To find which of 11 crystals that contain indium has a Young's modulus of 193 GPa within 6 GPa, calculations with PET-OMat-S in UPET were carried out candidate by candidate. The candidates are listed below together with their formation energy, as determined in earlier calculations.

```
candidate       structure  formation energy (eV/atom)
InB2AsP2            I-4m2                       0.033
YSc2InN4            I-4m2                      -1.312
Ga4In4SbAs7          Amm2                      -0.236
AlInAs2            Pmn2_1                      -0.346
Zr3Hf2In            P-6m2                      -0.068
YIn2N3              P-3m1                      -0.431
AlInFe2Cu2          P-6m2                       0.080
Zn3In2               R-3m                       0.070
ZrHfInC             P-6m2                      -0.744
AlInAs2             P-4m2                      -0.343
Al3Ga4InSb6As2         Pm                      -0.177
```

Earlier results for crystals that contain indium show that those with a higher formation energy mostly have a lower Young's modulus. This relation was used to guide the choice of candidates.

The first candidate is Ga4In4SbAs7, whose Young's modulus was calculated as 71 GPa.

Too low a result led to the choice of a crystal with a lower formation energy, namely ZrHfInC (-0.744 eV/atom), which yielded 193 GPa.

The search was accordingly concluded, this crystal being the one that was looked for.